**Finding the right bulk modulus among crystals of four elements**

Which of these 13 crystals of four elements has a bulk modulus of 178.4 GPa, give or take 8.0 GPa? We work through them one by one with LDA runs in the unnamed plane-wave code. From earlier calculations we already know the volume per atom for every candidate. Here they are:

| candidate | volume per atom (Å³) |
|---|---|
| BaBiAsO6 (P312) | 14.92 |
| HfSiGe2O8 (Cmm2) | 9.54 |
| Mg4ZnCdSe6 (P3m1) | 24.97 |
| Si3GeSnC3 (P3m1) | 13.59 |
| Y2ScInN4 (R-3m) | 12.74 |
| Na2TaNbO6 (P4/mmm) | 12.00 |
| Cd6TeSe3S2 (P3m1) | 26.89 |
| SiGeSn2O8 (Immm) | 10.08 |
| InNiCuPd (Pmmm) | 13.44 |
| AlGaIn2O6 (P-6m2) | 10.91 |
| Zn2HgSeS2 (Cm) | 21.33 |
| V4FeCuO12 (P-1) | 11.91 |
| YScV2O8 (I-4) | 10.61 |

Among crystals of four elements, a larger volume per atom mostly goes with a lower bulk modulus in earlier results. We use that to guide the choice.

BaBiAsO6 goes first and gives 100.5 GPa. Too low, so we chose SiGeSn2O8, with a smaller volume per atom of 10.08 Å³. It gives 243.7 GPa. Linear estimate: a volume per atom of about 12.29 Å³. The nearest remaining candidate is Na2TaNbO6 at 12.00 Å³, which gives 212.6 GPa. Going by a linear estimate, the target sits at a volume per atom of about 14.11 Å³. We ran Si3GeSnC3 (13.59 Å³), the closest left, and got 145.1 GPa. Drawing a straight line through the two latest points suggests a volume per atom near 12.81 Å³. So next is Y2ScInN4 (12.74 Å³): 193.6 GPa. The last result is above the target, so the search moves to a larger volume per atom. InNiCuPd, with 13.44 Å³, gives 181.4 GPa. That settles it: this is the crystal we were looking for.